### Adjusting strain along the line at right angles to a shortest lattice vector under uniaxial stress to reach a chosen band gap in MoS2 (single layer)

Goal: a band gap of 2.086 eV (tolerance 0.006 eV) for MoS2 (single layer), by adjusting the strain along the line at right angles to a shortest lattice vector under uniaxial stress. Method: HSE06 in Quantum ESPRESSO. I took the structures from an earlier relaxation at the PBE level. Calculations can be carried out at 0, +0.5, +1 and +1.5 % and at no other setting.

Starting point: 0 %, result 2.153 eV.

I started at the end of the available range and got a value that was too high. That leaves only the settings on one side, and I continued with +1 %, which gave 2.082 eV. The result lies within the tolerance of the target, so no further runs are needed.